### Finding the pressure that gives InBSb2 (R3m) the wanted mean nearest-neighbour distance

I want to find the pressure at which InBSb2 (R3m) has a mean nearest-neighbour distance of 2.396 Å, to within 0.002 Å. The runs use PBEsol in VASP. For reference, the settings that can be run are 0, 1, 2 and 3 GPa. Values in between cannot be computed directly.

At 0 GPa the result is 2.426 Å. So far the result is too high. It is known that pressure usually brings the atoms closer together. That points to 1 GPa as the next setting, and it gives 2.415 Å. Linearly, the last two runs point to about 2.7 GPa. The run at 3 GPa, as close as the settings allow, gives 2.395 Å. This meets the target of 2.396 Å within the tolerance, which ends the search.